**Choosing among crystals that contain tantalum to match a set formation energy**

The aim is to find a crystal among 15 crystals that contain tantalum whose formation energy is -1.0974 eV/atom, accurate to 0.0900 eV/atom. Candidates are run one at a time with PBEsol in Quantum ESPRESSO 7.5.

The table below lists the mean nearest-neighbour distance for each candidate, taken from earlier calculations.

| candidate | structure | mean nearest-neighbour distance (Å) |
|---|---|---|
| TaVMoC2 | R3m | 2.098 |
| K3TaBi2O9 | P4/mmm | 2.206 |
| TiTaC2 | R-3m | 2.179 |
| Hf4TaNb2VN8 | Fmm2 | 2.181 |
| Li2TaSbO6 | R-3 | 1.963 |
| Ta3Cd2 | P4/mbm | 2.722 |
| Ta4Nb2N3 | C2/m | 2.137 |
| Zr4TaC5 | I4/mmm | 2.272 |
| TaNbP2 | Pc | 2.514 |
| TaAgS3 | Amm2 | 2.414 |
| YTaO4 | P2_1/c | 2.010 |
| Ta2InCuO6 | R32 | 2.066 |
| TaWMo3P5 | P3m1 | 2.448 |
| TaNbV2S8 | Immm | 2.327 |
| K3Ta3B2O12 | P-62m | 1.842 |

Among crystals that contain tantalum, a larger mean nearest-neighbour distance has mostly gone with a higher formation energy in earlier results. We use this to choose the next candidate.

For YTaO4, the first candidate, the calculated formation energy is -3.2830 eV/atom. The value falls short of the target, which points to a larger mean nearest-neighbour distance. The next candidate is TaNbP2, with 2.514 Å, giving -1.0707 eV/atom. The result meets the target of -1.0974 eV/atom, so this is the crystal we wanted.